This search asks which pressure gives Ca2ScNbO6 (P4/mmm) a volume per atom of 13.04 Å³, to within 0.02 Å³. Each step is a vdW-DF calculation in SIESTA. Each candidate setting must come from this list: 0, 1.5, 3 and 4.5 GPa.

At 0 GPa, the calculation returns 13.43 Å³. So far the result is too high, and physics points the way: pressure lowers the volume per atom. The search therefore tries 1.5 GPa and obtains 13.30 Å³. Drawing a straight line through the two latest points puts the target near 4.5 GPa. At 4.5 GPa, the nearest setting we can use, the value is 13.05 Å³. That meets the target of 13.04 Å³ within the tolerance, so no further runs are needed.